Which of the crystals that contain tellurium has the wanted elastic constant C33

This section searches 12 crystals that contain tellurium for one with an elastic constant C33 of 90 GPa. A deviation of 6 GPa is allowed. Each candidate is calculated separately with SevenNet-l3i5 in SevenNet 0.13.0. Earlier calculations provide the mean nearest-neighbour distance of all candidates. These values are listed below.

| candidate | structure | mean nearest-neighbour distance (Å) |
|---|---|---|
| Cd6TeS5 | P3m1 | 2.59 |
| Mg6Te4SeS | P3 | 2.64 |
| Zn5TeS4 | I-4m2 | 2.40 |
| Mg4Hg2TeSe5 | P3m1 | 2.65 |
| Zn3TeO6 | R3 | 1.99 |
| Zn2CdHg3Te6 | P3m1 | 2.79 |
| Mg4Te2SeS | P4/mmm | 2.75 |
| Zn4CdTe4Se | R3m | 2.65 |
| Zn3Cd2Te2S3 | R3m | 2.48 |
| ZnHgTeSe | P3m1 | 2.60 |
| NbTeF2 | P4/mmm | 2.24 |
| Sn2Te3Se | R-3m | 2.89 |

We use a trend to guide the search. For crystals that contain tellurium, earlier results link a larger mean nearest-neighbour distance to a lower elastic constant C33 in most cases.

I started with Mg4Te2SeS. The calculation gives 64 GPa.

The value lies below the target. A crystal with a smaller mean nearest-neighbour distance is therefore next. This is Mg4Hg2TeSe5, at 2.65 Å. The result is 64 GPa.

This result is too low. So the next candidate should have a smaller mean nearest-neighbour distance. I chose Cd6TeS5, with a mean nearest-neighbour distance of 2.59 Å. It gives 79 GPa.

The result falls short of the target. The next crystal needs a smaller mean nearest-neighbour distance. Zn3Cd2Te2S3 fits this with 2.48 Å. Its result is 92 GPa.

The target of 90 GPa is met within the tolerance. The search over crystals took four runs.